**Screening crystals that contain arsenic by band gap**

This search looks for a crystal among 10 crystals that contain arsenic whose band gap comes to 0.752 eV, to within 0.070 eV. Each is calculated in turn with SCAN in VASP. Before this step, each structure was relaxed with PBEsol.

Mean atomic mass is already known for all candidates:

```
candidate,structure,mean atomic mass (u)
Al2In4Sb2AsP3,Cm,77.05
MgAs2O6,C2/m,30.02
La5As3,P6_3/mcm,114.91
AlGaInAs3,Imm2,72.72
Al6SbAs5,P31m,54.86
Ga4As2PN,Amm2,59.21
Mg2AsCl,R3m,39.75
InBAs2,P3m1,68.87
AlSbAsN,P3m1,59.42
In3SbAs2,P3m1,102.68
```

Earlier results for crystals that contain arsenic show that a higher mean atomic mass mostly comes with a smaller band gap. This guides the choice of candidate.

1. Starting with Al2In4Sb2AsP3, the band gap comes out as 0.488 eV.
2. The result is below target, so AlGaInAs3, with a lower mean atomic mass of 72.72 u, is next. It gives 0.795 eV.

Target met. This crystal ends the search after two runs.